This search looks for the number of layers at which the electron affinity of MoTe2 (P6_3/mmc) comes to 4.020 eV, within 0.006 eV. Each run uses PBEsol in GPAW. These calculations start from structures relaxed with a different method, r2SCAN+rVV10. Only the values 1, 2, 3 and 4 layers can be sampled in the calculations.

The search begins at 3 layers, which gives 3.986 eV. The value is too low. A second run, at 4 layers, is needed to see which way to go. It gives 4.019 eV. The value is within the tolerance. No further runs are needed. The search took two runs.